The question now is at which biaxial strain in the (0001) plane the volume per atom of LiOsO3 (R-3c) reaches 10.182 Å³, to within 0.010 Å³. I answer it with PBE calculations in Quantum ESPRESSO. I can only run the calculation at -1.5, -0.75, 0, +0.75 and +1.5 %, so I will restrict the search to these settings.

My first calculation is at 0 %. It gives 10.056 Å³. The value so far is too low. Since stretching a crystal usually gives it more volume, I move to +1.5 %, which gives 10.185 Å³. The result lies within the tolerance of the target, so I am done after two runs.